Task: find the share of Cd replaced by Hg at which the density of CdSe (wurtzite) reaches 8.0 g/cm³, within 0.1 g/cm³. Calculations with PBEsol in the unnamed plane-wave code. Runs are available only at 0, 25, 50, 75 and 100 %.

At 50 %: 6.9 g/cm³.

Below target, direction unknown from one point. Second run at 100 % gives 8.0 g/cm³.

This is within the tolerance around the target of 8.0 g/cm³, so the search ends here after two runs.